This entry records the search for the biaxial strain in the (001) plane at which the in-plane stress of SrFe2P4O14 (P-1) reaches 2.390 GPa, within 0.400 GPa. Each run is a MACE-MPA-0 calculation performed in MACE. Calculations are available only at the following settings: -3, -1.5, +1.5 and +3 %.

A first calculation at -1.5 % returns -2.105 GPa. So far the result is too low. It is known that more stretching needs more tensile stress. The search therefore moves to +3 %, which yields 4.227 GPa.

A straight line through the last two runs reaches the target at about +1.7 %. The nearest available setting is +1.5 %, which gives 2.128 GPa. This value meets the target of 2.390 GPa within the tolerance, which concludes the search.